Determination of the biaxial strain in the (001) plane at which Cd3Te2Se (C2) attains a specified minimum direct gap

Calculations with r2SCAN+D4, carried out in VASP, were used to determine the biaxial strain in the (001) plane at which the minimum direct gap of Cd3Te2Se (C2) equals 0.68 eV within 0.03 eV. The geometries used here were obtained from an earlier relaxation with PBEsol. Results exist for the settings -1.5, 0, +1.5 and +3 % only. Intermediate settings were not computed.

The first run, at +1.5 %, gives 0.47 eV.
This is below the target. Since one run does not show which direction to take, a second run is made at +3 %, giving 0.25 eV.
A linear estimate from the last two results places the target near +0.1 %. The closest setting, 0 %, gives 0.70 eV.
With this result the target of 0.68 eV is met within the tolerance, and the search ends.